# Finding the strain along [100] under uniaxial stress that gives Ta3NbC4 (I4/mmm) a chosen density

The goal is to find the strain along [100] under uniaxial stress that gives Ta3NbC4 (I4/mmm) a density of 12.99 g/cm³, within 0.01 g/cm³. Calculations with PBEsol in GPAW 26.7.0 are used for this. The set of possible settings is -2.25, -1.5, -0.75 and 0 %, and no others can be run.

I started at 0 %. This gives 12.95 g/cm³. So far the result is too low. Since stretching a crystal usually lowers its density, the next setting should be -1.5 %. The run with -1.5 % gives 13.09 g/cm³. A linear estimate from the last two runs puts the target near -0.43 %. The closest setting I can use is -0.75 %. The result there is 13.02 g/cm³. The target of 12.99 g/cm³ cannot be met with the available settings. It lies between the results of the neighbours -0.75 % and 0 %. Both results are outside the tolerance. The nearest is -0.75 %, at 13.02 g/cm³. The target would be reached at about -0.43 % on a straight line between them.